To answer at which volume per atom the band gap of PbS (rock salt) reaches 0.09 eV within 0.02 eV, runs with SVWN5 in VASP 6.6.1 are carried out. Within this work, runs are possible at 24.521, 25.042, 26.607 and 27.129 Å³ and at no other settings.

First, 27.129 Å³ is tried, giving 0.37 eV.

A value that is too high at an end of the range leaves just one direction to go. So the search moves to 25.042 Å³. This run gives 0.09 eV. The tolerance is satisfied at this point, which concludes the search.